The biaxial strain in the (0001) plane at which the Debye temperature of AlGaO3 (R3m) equals 466 K within 4 K is sought. Calculations are carried out with PBE+D3(BJ) in Quantum ESPRESSO 7.5. Only the settings -1, -0.5, +0.5 and +1 % are available for runs.

At +1 %, a value of 420 K is obtained in the first run. The first run was made at the extreme setting of the range, and the value obtained there was too low. Only settings on one side remain, so +0.5 % is run next. It gives 469 K. This is within the tolerance around the target of 466 K, and the search is ended after two runs.